This search aimed to find the pressure that brings the lattice parameter c of Sc12MnCoTe4 (P-62m) to 7.34 Å, within 0.01 Å. All runs used PBEsol in Quantum ESPRESSO. Runs were only possible at 0, 2, 4, 6 and 8 GPa.

The search began at 0 GPa. The result was 7.48 Å. Because pressure usually shortens the lattice parameters and the last result was too high, the next setting followed directly: 4 GPa. Its run gave 7.35 Å. The value was within the tolerance, so we stopped after two runs.